Looking through crystals that contain sulfur for a given volume per atom

This entry searches 10 crystals that contain sulfur for one with a volume per atom of 22.529 Å³, allowing 0.200 Å³. I calculate candidates in turn with r2SCAN+D3(BJ), using the unnamed plane-wave code. The following table gives the known mean atomic mass for every candidate.

| candidate | structure | mean atomic mass (u) |
|---|---|---|
| GeSn2Se5S | Cm | 81.89 |
| Zr4Se5S3 | P1 | 71.33 |
| HfS2 | Fd-3m | 80.87 |
| H6C12S4N2Cl2O | P-1 | 14.57 |
| MoSeS | P-3m1 | 68.99 |
| NbS2 | R3m | 52.34 |
| Zr4Se3S5 | P1 | 63.51 |
| WMoSeS3 | P3m1 | 75.82 |
| H2SeC6S2I2 | P-1 | 36.23 |
| Sc4Se2SO3 | C2 | 41.78 |

Among crystals that contain sulfur, the mean atomic mass and the volume per atom have mostly risen together in earlier results: where the mean atomic mass is higher, the volume per atom is usually larger. The search uses this as a guide.

The first candidate is MoSeS, and its volume per atom comes out as 19.136 Å³. Too low, so I pick GeSn2Se5S, whose mean atomic mass is higher at 81.89 u. Its result is 24.702 Å³. The last two results, on a straight line, call for a mean atomic mass near 76.85 u. WMoSeS3 comes closest with 75.82 u and gives 18.533 Å³. A linear estimate from the last two results gives a mean atomic mass of about 79.75 u. The closest remaining candidate is HfS2 (80.87 u). Its result is 22.625 Å³. With this, the crystal that meets the target of 22.529 Å³ is found, and the search ends.